We look for the biaxial strain in the (001) plane at which the density of In2SbAsTe5Se (Pm) reaches 6.73 g/cm³ within 0.01 g/cm³, and answer this with PBE+D3(BJ) calculations in VASP. Only the settings -2, -1, 0, +1 and +2 % are open to calculation.

The search begins at +1 %, where the result is 6.58 g/cm³.

The value so far is too low. Since stretching a crystal usually lowers its density, the next run moves to -1 %, which gives 6.67 g/cm³.

The last two runs, joined by a straight line, point to about -2.3 %. At -2 %, the nearest available setting, the result is 6.73 g/cm³.

This lies within the tolerance of the target, so the search ends.